## Finding a target electron affinity among single layers

We are looking among 12 single layers for one with an electron affinity of 4.71 eV, give or take 0.10 eV. Candidates are calculated one by one with revTPSS in VASP. Before these calculations, the structures were relaxed with a different method, PBE.

From earlier calculations, the candidates have the following values of band gap:

```
candidate   band gap (eV)
GeC                  2.19
B2CS                 1.43
SbAsTe2Se            0.69
Mg3CdI8              2.66
GaAgBr4              1.60
SnS2                 1.66
SiC                  2.65
Si3GeC4              2.49
MgCd3I8              2.61
SnSe2                0.85
MgCdI4               2.51
Hf3Te2SeS3           0.30
```

For single layers, earlier results point to a trend: as the band gap goes up, the electron affinity mostly goes down. So a larger band gap suggests a smaller electron affinity, and we pick accordingly. First up is B2CS, with an electron affinity of 3.31 eV. The result is below target, so a smaller band gap is called for. Hf3Te2SeS3 has 0.30 eV and comes out at 4.79 eV. That matches the target of 4.71 eV, and the search ends with this crystal.